The aim was a band gap of 3.053 eV for LuNbSiGeO8 (I-4m2), with a tolerance of 0.009 eV, reached by varying the pressure. All runs were done in the unnamed code at the PBE level. Runs were available for 0, 2, 4 and 8 GPa, and only for these.

The search began at 0 GPa, which gave 2.865 eV. Next came 2 GPa, which gave 2.915 eV. It was chosen because the first run, made at an extreme setting, had given a value that was too low, leaving settings on one side only.

A linear estimate from the last two runs put the target at about 7.5 GPa. The run was made at 8 GPa, the closest setting available, and gave 3.049 eV. Since this met the target within the tolerance, the search was complete after three runs.

All runs are collected in the table below, in the sequence in which they were performed.

```
pressure (GPa)  band gap (eV)
0                       2.865
2                       2.915
8                       3.049
```